I want to find the biaxial strain in the (110) plane at which GaAs (zinc blende) has a density of 5.212 g/cm³, within 0.010 g/cm³. For this I use PBEsol in GPAW. For this question I work with the settings -2, -1, 0, +1 and +2 % only, because those are the ones at which a run can be done.

I begin at -2 %, which gives 5.361 g/cm³.

Since the value is too high and stretching a crystal usually lowers its density, I shift to -1 %. The result there is 5.289 g/cm³.

A linear estimate based on the last two runs points to about +0.1 %. At 0 %, the nearest available setting, the result is 5.215 g/cm³.

That is within the tolerance, so I stop here.